I tried to determine the biaxial strain in the (001) plane at which Ba2SrTi3O9 (P4mm) reaches a density of 5.531 g/cm³, allowing a deviation of 0.006 g/cm³. All runs were done with PET-OMat-S+D3(BJ) in UPET. The settings available to me were 0, +0.8, +1.6 and +2.4 %, and no others.

For a starting point I chose 0 %. This gave 5.654 g/cm³. The value so far was too high. Since stretching a crystal usually lowers its density, I moved to +0.8 %, which gave 5.618 g/cm³. A straight line through the last two runs reaches the target at about +2.73 %. The nearest setting I could use was +2.4 %, and it gave 5.530 g/cm³. Since this lies within the tolerance, I took it as the final result and stopped.